Finding the pressure that gives Pb3SeO6 (Cmcm) a target density

We look for the pressure at which Pb3SeO6 (Cmcm) has a density of 7.34 g/cm³, within 0.05 g/cm³, and run rVV10 calculations in the unnamed plane-wave code to find it. The data set contains runs at 0, 1.5, 3 and 6 GPa only.

At 0 GPa, the first calculation yields 6.77 g/cm³. The current value is too low, and pressure raises the density. The search therefore continues with 1.5 GPa, where it finds 7.07 g/cm³.

A straight line through the two latest runs hits the target at roughly 2.8 GPa. At 3 GPa, the nearest available setting, the result is 7.33 g/cm³. This lies within the tolerance, so the search stops.